We seek the biaxial strain in the (0001) plane at which MoB2 (R-3m) has a c-axis product of resistivity and mean free path of 7.066 ×10⁻¹⁶ Ω m², within 0.020 ×10⁻¹⁶ Ω m². The calculations use PBEsol in VASP. We can run the calculation at 0, +0.5, +1 and +1.5 %, and at no other setting.

First run: at 0 %, the value is 6.672 ×10⁻¹⁶ Ω m². An extreme setting was tried first. The value there is too low. Only one direction is left open. Setting +1 % is run next. It yields 6.928 ×10⁻¹⁶ Ω m². A linear estimate puts the target at about +1.54 %. The closest setting we can use is +1.5 %. This yields 7.057 ×10⁻¹⁶ Ω m². That lies within the tolerance. The search took three runs.